At which thickness of a film with (001) faces the minimum direct gap of CdO (rock salt) reaches 1.85 eV, within 0.01 eV, is determined below by a series of r2SCAN+rVV10 calculations in the unnamed code. The available runs are restricted to the settings 4.7, 9.4, 14.1 and 18.8 Å.

The search starts at 9.4 Å, where the result is 1.71 eV. The result lies below the target. To establish the direction, a second calculation is carried out at 4.7 Å, which yields 1.86 eV. This lies within the tolerance, and the search is complete after two runs.